Calculations with optB86b-vdW in VASP 6.6.1 are used to search 12 crystals of two elements. The target is a longitudinal speed of sound of 3.565 km/s, with a tolerance of 0.200 km/s. One candidate is calculated at a time. Earlier calculations give the volume per atom for every candidate. The following table lists them.

```
candidate             volume per atom (Å³)
ScN (zinc blende)                     14.4
LiAl (Fd-3m)                          16.1
TaGe (rock salt)                      18.1
InN (zinc blende)                     15.8
CrN (I4/mmm)                           8.7
Ga2Pt (antifluorite)                  17.7
AlRh7 (Fm-3m)                         13.7
FePt3 (Cu3Au type)                    14.7
ScIr3 (Cu3Au type)                    15.1
AlPt7 (Fm-3m)                         15.2
ThSn3 (Cu3Au type)                    26.4
MgO (wurtzite)                        11.9
```

Earlier results suggest a rule that holds for crystals of two elements. Where the volume per atom is larger, the longitudinal speed of sound is mostly lower. We follow this rule in choosing candidates.

First, CrN is calculated. Its longitudinal speed of sound is 8.585 km/s.

This is too high. The next candidate should have a larger volume per atom. We take TaGe, with a volume per atom of 18.1 Å³. It gives 4.543 km/s.

The value is too high. A larger volume per atom is called for, so ThSn3 comes next (26.4 Å³). The result is 3.562 km/s.

This is the crystal we were looking for.